Which pressure gives BP (zinc blende) an elastic constant C11 of 370 GPa? The tolerance is 4 GPa. Runs with PBEsol in Quantum ESPRESSO 7.5 settle this. Each run must use one of the settings 0, 5, 10 and 20 GPa.

Starting at 0 GPa gives a value of 346 GPa.

The first setting tried was the outermost one available. The value it produced was too low. Only one direction is left open. The next run uses 5 GPa and returns 369 GPa.

The result matches the target of 370 GPa within the tolerance. The search stops after two runs.